Picking one of the crystals of space group P2_1/c by its mean nearest-neighbour distance

We have 8 crystals of space group P2_1/c. We want one with a mean nearest-neighbour distance of 2.39 Å, give or take 0.02 Å. Each candidate is calculated in turn with PBEsol in VASP. For each candidate, the mean atomic mass is already known:

\begin{tabular}{lr}
\hline
candidate & mean atomic mass (u) \\
\hline
MgPdTe4 & 106.85 \\
PbPSe3 & 95.02 \\
Cu2BiS3 & 72.04 \\
Zn3Sb2O8 & 43.67 \\
CdP4 & 47.26 \\
AgP2 & 56.61 \\
TcO2 & 43.00 \\
Sr2TaBiO6 & 66.12 \\
\hline
\end{tabular}

Earlier results for crystals of space group P2_1/c show a trend. Those with a higher mean atomic mass mostly have a larger mean nearest-neighbour distance. We use this to guide the choice. First candidate: Cu2BiS3, with a mean nearest-neighbour distance of 2.26 Å. Too low. The next choice is PbPSe3, whose mean atomic mass is higher, at 95.02 u. Its result is 2.38 Å. The target was 2.39 Å. This crystal meets it, so the search stops here.